Aim: find the biaxial strain in the (001) plane at which ZnSnP2 (I-42d) has a mean nearest-neighbour distance of 2.4235 Å, within 0.0020 Å, using PET-MAD-S 1.6 in UPET. Calculations can be done at -2, -1, 0, +1 and +2 % and at no other settings.

First run at -2 %: 2.4004 Å. The current result is too low. This points to -1 %, because stretching a crystal usually moves its atoms apart, and the run at -1 % gives 2.4091 Å. From the last two runs, a straight line points to about +0.7 %. Running at the nearest setting, +1 %, gives 2.4267 Å. Since the results at -1 % and +1 % bracket the target, 0 % is tried next and gives 2.4184 Å. Between the neighbouring settings 0 % and +1 % the result crosses the target 2.4235 Å, yet both miss the tolerance. +1 % is the closest, at 2.4267 Å, and a straight line between the two results meets the target at roughly +0.6 %.